At which pressure does the density of CaSO4 (F-43m) equal 1.529 g/cm³, within 0.006 g/cm³? PET-OMat-S calculations in UPET are used to answer this. Runs are available at 0, 1, 2 and 3 GPa and at no intermediate or further settings.

The run at 0 GPa is the first and gives 1.460 g/cm³. So far the result is too low. From physics, pressure raises the density. Accordingly, 2 GPa was run next, and it gave 1.519 g/cm³. The change was in the right direction but too small. Going further, to 3 GPa, gives 1.547 g/cm³. No available setting meets the target. The neighbouring settings 2 GPa and 3 GPa give results on either side of 1.529 g/cm³, both outside the tolerance. 2 GPa comes closest with 1.519 g/cm³, and linear interpolation places the target at about 2.4 GPa.

The runs described above are listed in the following table in order of execution.

| pressure (GPa) | density (g/cm³) |
|---|---|
| 0 | 1.460 |
| 2 | 1.519 |
| 3 | 1.547 |